## How the biaxial strain in its plane can be chosen to give PbO (single layer) a set band gap

Using PBE in VASP 6.6.1, we search for the biaxial strain in its plane at which the band gap of PbO (single layer) equals 2.16 eV to within 0.02 eV. The only settings at which we can run the calculation are 0, +0.75, +1.5 and +3 %.

Starting at +0.75 %, we obtain 2.40 eV. That lies above the target. With only one run we do not yet know which way to move, so we add a run at 0 %, which yields 2.50 eV. Fitting a straight line to the last two points, we expect the target at about +2.55 %, so the next run is at +3 %, the nearest available setting. It yields 2.17 eV. Since this is within the tolerance of the target, the search ends at this point.